Suppose we need the volume per atom of Ni3Pt (Cu3Au type) to be 11.75 Å³, to within 0.02 Å³. At which biaxial strain in the (110) plane does that happen? Calculations with MEAM in LAMMPS 22 Jul 2025 can tell us. In this tutorial, the only settings we can run are -2, -1, 0, +1 and +2 %.

Our first try is at -1 %, and it gives 11.82 Å³.

So far the value is too high. Since stretching a crystal usually gives it more volume, the next setting should lie on the side this points to, so we try -2 %. It gives 11.70 Å³.

Here no available setting hits the target. Between -2 % and -1 %, two neighbours, the results fall on either side of 11.75 Å³, and both miss the tolerance. The nearest result comes from -2 %: 11.70 Å³. A straight-line estimate puts the target at about -1.6 %.